Calculations with MACE-MPA-0, carried out in MACE for one candidate after another, are used to find which of 13 crystals that contain tin has a transverse speed of sound of 3.60 km/s within 0.10 km/s.

As a starting point, the volume per atom of each candidate is taken from earlier calculations and shown in the table.

```
candidate,structure,volume per atom (Å³)
Au2PtSnO4,P-3m1,15.260
SiGeSn2O8,Cmmm,10.648
CsSnI2Br,P4/mmm,46.677
Sn4TeSeS2,C2/m,27.629
HfSiGeSnO8,Cmm2,10.628
InCuSnBi,P3m1,26.381
CoRu2Sn,Heusler,14.614
MgSnSe2,P4/mmm,24.696
Mg2SiSnN4,Ama2,12.679
Li2SnN2,P-3m1,10.351
TiSi2Ge4SnO16,Pmm2,9.728
SrTiSnPbO6,P4_2/mmc,13.115
Ge4SnPb3,P-43m,31.269
```

Within crystals that contain tin, earlier results show the transverse speed of sound mostly falling as the volume per atom rises, so that a larger volume per atom points to a lower transverse speed of sound. This guides the selection.

1. Calculated first, SiGeSn2O8 has a transverse speed of sound of 4.38 km/s.
2. Since the value exceeds the target, the search moves to Au2PtSnO4, whose volume per atom of 15.260 Å³ is larger. Its result is 1.25 km/s.
3. A straight line through the last two results puts the target at a volume per atom of about 11.797 Å³. Of the crystals left, Mg2SiSnN4 comes nearest, at 12.679 Å³, and gives 4.17 km/s.
4. A linear estimate from the two latest results places the target near a volume per atom of 13.183 Å³. Among the remaining candidates, SrTiSnPbO6 (13.115 Å³) is closest, and its result is 3.51 km/s.

Here the target of 3.60 km/s is met, and the crystal in question has been found after four runs.